Using PW91 in GPAW 26.7.0, we work through 12 sheets that contain tungsten, one at a time, in search of a band gap of 1.09 eV within 0.07 eV. The following table shows the mean nearest-neighbour distance of each candidate, taken from earlier calculations.

| candidate | mean nearest-neighbour distance (Å) |
|---|---|
| W2Se3S | 2.483 |
| WS2 | 2.420 |
| VWSe4 | 2.521 |
| NbWSe4 | 2.579 |
| W3MoTe8 | 2.734 |
| W3MoSe8 | 2.546 |
| TaWSe4 | 2.581 |
| W3MoO8 | 2.041 |
| W2Te3S | 2.577 |
| W3MoS8 | 2.418 |
| WMoSe3S | 2.481 |
| WSe2 | 2.548 |

The choice follows a trend from earlier results for sheets that contain tungsten: where the mean nearest-neighbour distance is larger, the band gap is mostly smaller.

1. Our first calculation, for WSe2, gives a band gap of 1.53 eV.
2. To bring the result down, we take a crystal with a larger mean nearest-neighbour distance, namely TaWSe4 at 2.581 Å. Its result is 0.00 eV.
3. We continue with W2Te3S, whose mean nearest-neighbour distance is smaller at 2.577 Å, because the last result is too low. This yields 1.13 eV.

This crystal meets the target of 1.09 eV, and the search stops.